In this exercise, the Young's modulus of 10 crystals of space group R-3m that contain chlorine is calculated one candidate at a time, using PBEsol in Quantum ESPRESSO, until one comes within 1 GPa of 76 GPa. From previous calculations we already know the formation energy of each candidate. These values are collected in the following table.

| candidate | formation energy (eV/atom) |
|---|---|
| Ba2PCl | -1.71 |
| Ba2SbCl | -1.63 |
| Li4PCl | -0.98 |
| Ca2PCl | -1.72 |
| Cs2ClF | -2.33 |
| Ba2AuClO2 | -2.10 |
| K5ICl4 | -1.92 |
| Ba2CuClO2 | -2.16 |
| Li4AsCl | -0.96 |
| Li4NCl | -0.93 |

For crystals of space group R-3m that contain chlorine, previous calculations suggest that the formation energy and the Young's modulus tend to rise together. We choose the next candidate on that basis.

1. The first candidate is Ca2PCl, whose Young's modulus comes out at 59 GPa.
2. Too low. A higher formation energy should help, so Li4PCl is next, with a formation energy of -0.98 eV/atom. It gives 44 GPa.
3. This result for Li4PCl goes against the rule of thumb, moving away from the target. The formation energy is evidently not the only factor, so the search goes on. To bring the value up, we pick a crystal with a higher formation energy: Li4NCl, at -0.93 eV/atom. This gives 76 GPa.

This crystal meets the requirement, so no further candidates need to be checked.